Strain along [001] under uniaxial stress required for a given mean nearest-neighbour distance in InTe (rock salt)

Target: mean nearest-neighbour distance of InTe (rock salt) equal to 3.14 Å, within 0.01 Å. The strain along [001] under uniaxial stress needed is found from PBE calculations in VASP. Calculations can be carried out at -3, -2, -1 and 0 % and at no other settings.

The search begins at -3 %, which gives 3.05 Å. The value so far is too low. Since stretching a crystal usually moves its atoms apart, the next setting was taken on the side this indicates: -1 %, which gave 3.11 Å.

By a straight line through the two latest results, the target lies at about 0.0 %. The run at 0 %, nearest to it, gives 3.14 Å. The value is within the tolerance, and the search was stopped here, after three runs.